**Search among crystals that contain selenium for a given band gap**

Aim: to find which of 12 crystals that contain selenium has a band gap of 1.466 eV, within 0.030 eV. The band gap is calculated with HSE06@PBE in GPAW, one candidate at a time. Structural relaxation preceded these calculations and was done with PBE+D3(BJ). Known mean atomic mass of the candidates:

| candidate | mean atomic mass (u) |
|---|---|
| Mo4SeS7 (Pm) | 57 |
| Hf3Se5S (Cm) | 107 |
| In6Te2Se3S (Cm) | 101 |
| Sn3Se5S (P3m1) | 87 |
| SbSeS (C2/m) | 78 |
| YInSe2S (R3m) | 79 |
| GeSn2Se4S2 (Cm) | 77 |
| PtSn2SeS5 (Cm) | 75 |
| Al4Te2SeS (P3) | 59 |
| Mo5Te3Se7 (Cm) | 94 |
| Mo2Se3S (P3m1) | 77 |
| InBi2SbTe3Se3 (Cm) | 127 |

Within crystals that contain selenium, the mean atomic mass and the band gap have so far tended to move in opposite directions, those with a higher mean atomic mass mostly having a smaller band gap. This informs the selection.

The search starts with Hf3Se5S, which gives 1.150 eV. Too low. Moving to a lower mean atomic mass, the search takes Mo5Te3Se7, whose mean atomic mass is 94 u, and obtains 1.089 eV. Deviation from the rule for Mo5Te3Se7: result further from target. The mean atomic mass is not all that counts. Search continued. Since the value lies below the target, GeSn2Se4S2 is chosen for its lower mean atomic mass of 77 u. Its result is 0.775 eV. For GeSn2Se4S2 the value moved in the wrong direction. The mean atomic mass is thus not the only factor, and further candidates are calculated. Since the value lies below the target, Al4Te2SeS is chosen for its lower mean atomic mass of 59 u. Its result is 1.479 eV. This crystal meets the target of 1.466 eV, which concludes the search after four runs.